The task is set for Pd2TeSeS2 (single layer). At which biaxial strain in its plane does its film height come to 1.666 Å, within 0.009 Å? Calculations with PBE in GPAW are used to answer this. The runs are limited to -1, 0, +1 and +2 %.

A first run at 0 % gives 1.605 Å.

This is too low. From one run, the direction is not known. So a second run is made at -1 %. It gives 1.661 Å.

This is within the tolerance, and the search ends.